Among 13 crystals of space group P-62m, we want one whose Debye temperature comes to 268.88 K, within 10.00 K. Calculations run one candidate at a time with SevenNet-0 in SevenNet.

We already have the volume per atom for all candidates from earlier calculations. Here they are:

<table>
<tr><th>candidate</th><th>volume per atom (Å³)</th></tr>
<tr><td>ThRb2F6</td><td>18.101</td></tr>
<tr><td>ZrNiSn</td><td>18.045</td></tr>
<tr><td>TiNiSi</td><td>13.127</td></tr>
<tr><td>ThNa2F6</td><td>13.619</td></tr>
<tr><td>Zr10Al3As3</td><td>20.497</td></tr>
<tr><td>Zr3Cu4Pb2</td><td>18.529</td></tr>
<tr><td>TaNb5C6</td><td>11.376</td></tr>
<tr><td>Ti3Co3Si2Ge</td><td>13.313</td></tr>
<tr><td>ThAlRh</td><td>20.779</td></tr>
<tr><td>HfFePb</td><td>19.528</td></tr>
<tr><td>CaAgP</td><td>20.275</td></tr>
<tr><td>ThCs2F6</td><td>20.057</td></tr>
<tr><td>ThK2F6</td><td>16.537</td></tr>
</table>

In earlier results for crystals of space group P-62m, the ones whose volume per atom is larger mostly have a Debye temperature that is lower, so the volume per atom is a useful guide here.

First up is Zr3Cu4Pb2, with a Debye temperature of 177.30 K.

Too low a value calls for a smaller volume per atom. The candidate ThK2F6, with 16.537 Å³, is calculated next and gives 250.51 K.

That is too low, so a crystal with a smaller volume per atom is next: ThNa2F6, whose volume per atom is 13.619 Å³. It gives 275.00 K.

That fits the target of 268.88 K, so this crystal is the answer.